## Screening crystals of three elements for a wanted net spin moment per atom

We want to find, among 11 crystals of three elements, one with a net spin moment per atom of 1.079 μB (within 0.040 μB). Each candidate is calculated in turn using PBE in SIESTA.

Earlier calculations give the density of states near the Fermi level for every candidate, listed below.

| candidate | structure | DOS within 0.2 eV of the Fermi level (states/eV per atom) |
|---|---|---|
| Fe2Co3Cu3 | P-4m2 | 0.68 |
| TiAlO3 | R-3 | 0.40 |
| TiAl4Mo | F222 | 0.93 |
| NbMnN | I4_1md | 0.67 |
| MnAl4Au | I422 | 0.41 |
| NaNiO2 | P6_3/mmc | 0.50 |
| CoNi2Ru | F-43m | 1.37 |
| AlFe3C | Pm-3m | 0.88 |
| FeCoNi2 | P-3m1 | 1.04 |
| FeNiPt2 | P4/mmm | 0.77 |
| Zr3CrN4 | R-3m | 0.30 |

In crystals of three elements, the density of states near the Fermi level and net spin moment per atom have tended to move together in earlier results: a higher density of states near the Fermi level mostly means a larger net spin moment per atom. That guides the search.

Starting with TiAl4Mo, the calculated net spin moment per atom is 0.165 μB. That is too low, so the next candidate should have a higher density of states near the Fermi level: CoNi2Ru, with 1.37 states/eV per atom. It gives 1.100 μB. So this is the one, and the search ends after two runs.